Searching films that contain cadmium for a target ionisation energy

Among 11 films that contain cadmium, I looked for one with an ionisation energy of 5.14 eV, within 0.04 eV. I calculated the ionisation energy with PBEsol in VASP 6.6.1, one candidate at a time. For reference, this table shows the band gap of each candidate from earlier calculations.

```
candidate         crystal structure                   film  band gap (eV)
CdSiP2(11-20)                     –  8 Å, P at the surface            0.5
ZnCdTeSe(11-20)                 R3m                  6.5 Å            1.5
ZnCd2Hg2S5(100)                Imm2                  8.1 Å            1.2
MgCdTe2(110)                  I-42d                  9.1 Å            2.0
ZnCd2S3(100)                     C2                 12.0 Å            1.7
MgZnCd2O4(11-20)               P3m1                  5.1 Å            1.2
Cd5HgTe3Se3(010)                 Cm                 13.4 Å            0.8
Be4CdSe5(100)                 I-4m2                  5.6 Å            0.8
MgZnCd2S4(010)                   Cm                 10.0 Å            2.2
MgCd2S3(010)                   Imm2                  6.1 Å            2.2
Mg2ZnCdO4(11-20)               P3m1                  6.6 Å            1.8
```

The choice of candidates follows earlier results for films that contain cadmium: there, those whose band gap is larger mostly have an ionisation energy that is higher as well.

First I calculated MgCd2S3(010) and got 6.15 eV.

Since the result was too high, the next candidate needed a smaller band gap. I chose CdSiP2(11-20), with 0.5 eV, and got 5.17 eV.

The value is close enough to 5.14 eV, so this crystal is the one I wanted, found after two runs.